Our task is to find, among 11 crystals that contain nickel, a crystal with a mean nearest-neighbour distance of 2.28 Å, within 0.01 Å. Each candidate is calculated in turn with r2SCAN+rVV10, using the unnamed plane-wave code. To steer the search we use the mean atomic mass, which is already known for every candidate, as shown in the table below.

\begin{tabular}{lrr}
\hline
candidate & structure & mean atomic mass (u) \\
\hline
Lu3YNi4Sb4 & P-43m & 111 \\
Ni5Cu4Pd3Sn4 & Pmmm & 84 \\
NiCu2Pb & Heusler & 98 \\
NiRuGe & P4/nmm & 77 \\
InNi2Cu & I4/mmm & 74 \\
Al6CoNi3Ru2 & Cmmm & 50 \\
NiPdSi4 & P4/mmm & 46 \\
Ni8W & I4/mmm & 73 \\
CoNiPdWSi8 & R3m & 53 \\
CoNiSi4 & R-3m & 38 \\
Mn2Fe2Ni5Pt & P4mm & 71 \\
\hline
\end{tabular}

Our choice is guided by earlier results for crystals that contain nickel, in which a higher mean atomic mass mostly went along with a larger mean nearest-neighbour distance.

We start with NiRuGe, whose mean nearest-neighbour distance comes out as 2.40 Å.

This is too high, so a crystal with a lower mean atomic mass is chosen next: CoNiPdWSi8, with a mean atomic mass of 53 u. It gives 2.35 Å.

As the last result is too high, we pick CoNiSi4, whose mean atomic mass of 38 u is lower, and find 2.29 Å.

Since this is within the tolerance of the target, this crystal is the one we were looking for.